In this part I wanted to find out at which biaxial strain in its plane the film height of TaSnS4 (single layer) reaches 2.81 Å, within 0.01 Å. To answer this I ran calculations with PBEsol in GPAW 26.7.0. Runs were possible only at 0, +1, +2 and +3 %, so I had to choose from these values.

My first run, at 0 %, gave 2.88 Å. Since I had started at one end of the range and the result was too high, I could only move in one direction. I chose +1 % next, and it gave 2.84 Å. I drew a straight line through my last two results, which crosses the target near +1.7 %. The nearest setting available was +2 %, giving 2.81 Å. The result is within the tolerance, which ended the search after three runs.